### Selecting from crystals of four elements by band gap

The search covers 8 crystals of four elements, and ends when a candidate with a band gap of 0.5 eV, within 0.1 eV, is found. Each r2SCAN+D3(BJ) calculation is done in the unnamed plane-wave code. The crystal structures were relaxed beforehand with HSE06.

For each candidate, the mean atomic mass is known in advance:

| candidate | mean atomic mass (u) |
|---|---|
| AlInCu2O4 (P2/m) | 42 |
| ScGa4In3O12 (C2/m) | 43 |
| AlGaCu2O4 (P2/m) | 36 |
| LaZnPO (P4/nmm) | 63 |
| Cd3Hg2SeS4 (I-4m2) | 95 |
| ScGa2InO6 (Imm2) | 40 |
| BeAg2SnS4 (I-4) | 59 |
| Sc3Ga4InO12 (C2/m) | 36 |

Among crystals of four elements, a higher mean atomic mass has mostly gone with a smaller band gap in earlier results. The search uses this to pick the next candidate. The first calculation, for AlGaCu2O4, gives a band gap of 1.8 eV. The result exceeds the target, so a crystal with a higher mean atomic mass is needed. BeAg2SnS4, with 59 u, gives 1.5 eV. This is too high, so a crystal with a higher mean atomic mass is tried next: Cd3Hg2SeS4, whose mean atomic mass is 95 u. It gives 0.5 eV. This is the crystal being sought, so the search ends here.